Using WC in SIESTA 5.4.2, we calculate the lattice parameter a of 10 crystals of space group I-42m that contain sulfur one by one until a value of 7.6662 Å, within 0.0900 Å, is found. For all candidates, the mean atomic mass is known in advance, as given in the following table.

```
candidate  mean atomic mass (u)
MnCu2SnS4                 53.62
Cu2HgSnS4                 71.83
ZnAu2GeS4                 82.52
NaAg2SbS4                 61.09
ZnAu2SiS4                 76.96
TiCu2HgS4                 62.97
ZnAu2SnS4                 88.28
HfZnAu2S4                 95.76
NiCu2SnS4                 54.09
Cu2HgGeS4                 66.07
```

The choice of the next candidate follows a tendency seen in earlier results for crystals of space group I-42m that contain sulfur, where a higher mean atomic mass mostly goes with a smaller lattice parameter a. The first candidate is Cu2HgSnS4, with a lattice parameter a of 5.5906 Å. Because this is too low, the search moves to MnCu2SnS4, a crystal with a lower mean atomic mass of 53.62 u. Its result is 7.7108 Å. The search thus ends with this crystal, which meets the target within the tolerance.